# The formation energy of crystals that contain zirconium and a search for a target value

This part looks for a crystal among 12 crystals that contain zirconium whose formation energy is -1.127 eV/atom, with a tolerance of 0.080 eV/atom. Candidates are calculated one after the other with PBEsol, using VASP 6.6.1.

The volume per atom of each candidate is already known from earlier calculations and is listed in the table below.

| candidate | volume per atom (Å³) |
|---|---|
| ZrTiS4 (Cmmm) | 20.81 |
| KLaZrBiO6 (F-43m) | 14.99 |
| Zr3NbSi4 (Pmmm) | 17.35 |
| ZrHfZn6 (I4mm) | 15.78 |
| Zr2HfTiN2 (Amm2) | 14.64 |
| Zr2HfN3 (P-6m2) | 11.65 |
| Zr6C5N (P-3m1) | 12.61 |
| ZrHfN2 (P2/m) | 11.57 |
| Zr2HfTi2N5 (R-3m) | 10.75 |
| Ba2Zr3PbO9 (P4/mmm) | 14.55 |
| Zr2TaNbSi4 (Pmmm) | 16.45 |
| MgZrRuSn (F-43m) | 18.17 |

Previous results for crystals that contain zirconium indicate that the formation energy is mostly higher where the volume per atom is larger. This relation guided the search.

Zr2HfTi2N5 is calculated first, with a result of -1.932 eV/atom.

The value is too low. The next choice is therefore Zr6C5N, which has a larger volume per atom of 12.61 Å³, and its result is -1.126 eV/atom.

Since this lies within the tolerance, this crystal is the one being searched for.